### Finding the biaxial strain in the (0001) plane that sets the mean nearest-neighbour distance of Al2GaInO6 (R3)

We look for the biaxial strain in the (0001) plane at which Al2GaInO6 (R3) has a mean nearest-neighbour distance of 1.960 Å, within 0.002 Å. The runs use PBE in the unnamed plane-wave code. Calculations exist for 0, +1, +2 and +3 % and for no other settings.

At 0 %, the first run gives 1.926 Å. Because stretching a crystal usually moves its atoms apart, a result that is too low calls for a move toward +2 %. That run gives 1.948 Å. The linear estimate is about +3.1 %. We use +3 %, the nearest setting, and obtain 1.960 Å. This is within the tolerance, so the search ends.